### Target lattice parameter c for Si7Sn3C2 (P3m1): a search over pressure

At which pressure does the lattice parameter c of Si7Sn3C2 (P3m1) reach 18.5198 Å, within 0.0200 Å? I answer this with PBEsol calculations in VASP. Runs are available at 0, 2, 4, 6 and 8 GPa and at no other settings.

I start at 0 GPa and obtain 18.9323 Å.

The value so far is too high. Since pressure usually shortens the lattice parameters, I moved to 2 GPa, which gives 18.8199 Å.

The linear estimate from the last two runs is about 7.3 GPa. I run the closest setting, 8 GPa, and get 18.5137 Å.

The value is close enough to 18.5198 Å, so I end the search after three runs.